## Selecting among crystals that contain zirconium by band gap

The aim is to identify one of 10 crystals that contain zirconium with a band gap of 2.182 eV, accurate to 0.100 eV, and LDA calculations in VASP 6.6.1 are carried out candidate by candidate. The geometries entering these calculations stem from an earlier relaxation with PBE. The following table records the mean atomic mass, already known for every candidate.

| candidate | structure | mean atomic mass (u) |
|---|---|---|
| Sr2ZrSnO6 | P4/mcc | 48.12 |
| ZrTi3O8 | P2 | 30.23 |
| Cs2ZrAsP | Immm | 92.59 |
| ZrSi | Pnma | 59.65 |
| ZrHf2SnO8 | Cm | 57.91 |
| ZrMoSe8 | P422 | 81.89 |
| ZrHfTi2O8 | I-4 | 41.12 |
| Ba2ZrTiO6 | Pmm2 | 50.97 |
| ZrHfGe2O8 | Cmm2 | 45.25 |
| CaZr2SnO6 | Pmm2 | 43.72 |

For crystals that contain zirconium, earlier results show that the mean atomic mass and the band gap mostly move in opposite directions, with a higher mean atomic mass usually coinciding with a smaller band gap, and the search made use of this.

Calculated first, ZrSi has a band gap of 0.000 eV. As the result falls short of the target, the search turns to a crystal with a lower mean atomic mass, namely ZrTi3O8 (30.23 u), and obtains 2.628 eV. On a linear estimate from the two latest results, the target corresponds to a mean atomic mass of roughly 35.22 u, so ZrHfTi2O8 (41.12 u), the closest of those left, is calculated next and yields 3.024 eV. With ZrHfTi2O8 the search moves away from the target, which indicates that the mean atomic mass alone does not decide the outcome. As the result exceeds the target, the search turns to a crystal with a higher mean atomic mass, namely Ba2ZrTiO6 (50.97 u), and obtains 2.209 eV. This value matches the target of 2.182 eV within the tolerance, so this crystal is the one sought.